At which pressure does the band gap of SiO2 (rutile) reach 8.00 eV, within 0.02 eV? This question is answered by calculations with G0W0@PBE in ABINIT. The crystal structures had been relaxed with PBEsol before these calculations. Only the settings 0, 2, 4 and 8 GPa can be used in the calculations.

The first run, at 0 GPa, gives 7.86 eV.

An extreme setting was tried first. Its result falls short of the target, which leaves settings on one side only. Next: 2 GPa, with 7.99 eV. The result falls within the tolerance, and the search stops after two runs.